Using SIESTA with PBEsol, we search for the pressure at which the volume per atom of ZrTi2VSi4 (Pmmm) equals 13.1 Å³, allowing 0.1 Å³. Runs can be performed at 0, 5, 10 and 20 GPa, but not at any intermediate setting.

We start at 5 GPa, which gives 14.2 Å³. The result so far is too high. Since pressure lowers the volume per atom, we move to 10 GPa, which gives 13.8 Å³. A straight line through the last two runs reaches the target at about 18.8 GPa. The nearest available setting, 20 GPa, gives 13.1 Å³. This matches the target of 13.1 Å³ within the tolerance, so the search ends.

Here is the full list of runs, in the same order as they were made.

```
pressure (GPa)  volume per atom (Å³)
5                               14.2
10                              13.8
20                              13.1
```